**Selecting from crystals that contain ruthenium by their formation energies**

The task is to find, among 9 crystals that contain ruthenium, one whose formation energy is -0.9806 eV/atom within 0.0600 eV/atom. Candidates are calculated one by one with HSE06, using the unnamed code.

As a starting point, the volume per atom of each candidate is taken from earlier calculations and shown in the table.

```
candidate	structure	volume per atom (Å³)
Ru8SiGe7	R3	13.907
Ba2LiRuO6	Fm-3m	12.982
Sr2LiRuO6	I4/m	11.923
Al2Ru	Fddd	13.625
Ta2Ru	I4/mmm	16.401
RuSn2	I4/mcm	19.261
Al6CoRh2Ru3	Cmmm	12.842
V7Ru	I4/mmm	12.935
Ti5Ru3	P4/mmm	14.802
```

For crystals that contain ruthenium, earlier results link a larger volume per atom to a higher formation energy in most cases. The choice of the next candidate follows this rule.

1. A first calculation, for Sr2LiRuO6, yields a formation energy of -1.7778 eV/atom.
2. Being too low, the value points to a larger volume per atom. Accordingly, Ti5Ru3 (14.802 Å³) is calculated next, giving -0.7475 eV/atom.
3. According to a straight line through the two most recent results, the target corresponds to a volume per atom of about 14.151 Å³. Of the crystals not yet calculated, Ru8SiGe7, with 13.907 Å³, lies nearest, and it gives -0.5045 eV/atom.
4. The result for Ru8SiGe7 moved away from the target, against the rule of thumb, so the volume per atom is evidently not all that counts. The search therefore continues. Since the value exceeds the target, the search moves to Al6CoRh2Ru3, whose volume per atom of 12.842 Å³ is smaller. Its result is -0.9780 eV/atom.

The crystal sought is therefore this one, found within the tolerance of the target after four runs.